## Search among crystals of space group I-4m2 that contain phosphorus for a target minimum direct gap

Which of 10 crystals of space group I-4m2 that contain phosphorus has a minimum direct gap of 0.295 eV, within 0.060 eV? Candidates are calculated one after another with HSE06 in VASP. The calculations were based on structures previously relaxed with PBE.

For each candidate, the known mean atomic mass is given in the following table.

<table>
<tr><th>candidate</th><th>mean atomic mass (u)</th></tr>
<tr><td>Al3Sb2P</td><td>59</td></tr>
<tr><td>In5As4P</td><td>90</td></tr>
<tr><td>Al2GaP2N</td><td>33</td></tr>
<tr><td>In5As2P3</td><td>82</td></tr>
<tr><td>Al5As2P3</td><td>38</td></tr>
<tr><td>Ga5As2P3</td><td>59</td></tr>
<tr><td>In3AsP2</td><td>80</td></tr>
<tr><td>GaIn2P3</td><td>65</td></tr>
<tr><td>Ga3Sb2P</td><td>81</td></tr>
<tr><td>Ga3BiP2</td><td>80</td></tr>
</table>

Among crystals of space group I-4m2 that contain phosphorus, a higher mean atomic mass has mostly been found together with a smaller minimum direct gap in earlier calculations, and the search is guided accordingly. For Ga5As2P3, the first candidate, the minimum direct gap comes out as 1.863 eV. Too high. A higher mean atomic mass is chosen next, that of In5As4P (90 u), which yields 0.303 eV. With two runs made in total, this crystal is identified as the one sought.